Selecting from films with (100) faces that contain silicon by work function

The aim is to find which of 9 films with (100) faces that contain silicon has a work function of 4.57 eV, within 0.04 eV. The work function is calculated for one candidate at a time with r2SCAN in the unnamed code.

The following values of the mean nearest-neighbour distance come from earlier calculations on the candidates.

```
candidate	crystal structure	film	mean nearest-neighbour distance (Å)
ZrTiSi2(100)	P2_1/m	5.1 Å	2.5824
HfTiMo2Si4(100)	C2/m	12.5 Å	2.4770
Hf2Si(100)	I4/mcm	6.5 Å	2.6801
NiPdSi2(100)	Pmn2_1	6.8 Å	2.2802
ZrHfSi2(100)	–	11 Å, Zr at the surface	2.6090
VW3Si6Ge2(100)	C2/m	11.8 Å	2.5445
ThCu2Si2(100)	I4/mmm	6.1 Å	2.5018
HfCo2Si2(100)	I4/mmm	5.5 Å	2.3116
LaCu2Si2(100)	I4/mmm	4.2 Å	2.4667
```

The candidates are films with (100) faces that contain silicon. For such films with (100) faces that contain silicon, earlier results link a larger mean nearest-neighbour distance with a smaller work function in most cases. The choice relies on this link.

The search starts with ZrHfSi2(100), which gives 3.58 eV. To bring the value up, HfCo2Si2(100) is calculated next, with a smaller mean nearest-neighbour distance of 2.3116 Å. It yields 4.58 eV. This crystal is the one that was looked for, and the search ends here.